Calculations with LDA in GPAW, one candidate at a time, should find which of 12 crystals that contain magnesium has an effective hole mass of 2.2 mₑ within 0.1 mₑ. Before these calculations, the crystal structures were relaxed with PBE. We know the minimum direct gap of each candidate from earlier calculations, and the table shows these values.

\begin{tabular}{lr}
\hline
candidate & minimum direct gap (eV) \\
\hline
Mg2TeS (P-4m2) & 1.569 \\
MgZn5O6 (P31m) & 1.058 \\
Mg2ZnO3 (P-3m1) & 2.951 \\
MgPbTeSe (P3m1) & 1.756 \\
MgS (P6\_3mc) & 3.105 \\
MgHfTa2O8 (P2) & 3.622 \\
MgZnGe2O4 (Pm) & 2.325 \\
MgTe (P6\_3mc) & 2.125 \\
MgSnP2 (I-42d) & 0.985 \\
MgGeP2 (I-42d) & 1.399 \\
MgZn2CdO4 (Amm2) & 0.636 \\
MgSc6HfO12 (C2) & 3.864 \\
\hline
\end{tabular}

Among crystals that contain magnesium, a larger minimum direct gap mostly goes with a larger effective hole mass, as earlier results show. The search uses this to choose its candidates.

The first candidate, MgZn2CdO4, gives 0.5 mₑ.

The result lies below the target. We therefore turn to Mg2ZnO3, whose minimum direct gap of 2.951 eV is larger, and obtain 1.1 mₑ.

Since the value is too low, we choose MgSc6HfO12, with a larger minimum direct gap of 3.864 eV. The calculation gives 2.9 mₑ.

From a straight line through the last two results, the target corresponds to a minimum direct gap of about 3.509 eV. Of the crystals left, MgHfTa2O8 (3.622 eV) fits best and returns 2.2 mₑ.

That matches the target of 2.2 mₑ, and the search stops after four runs.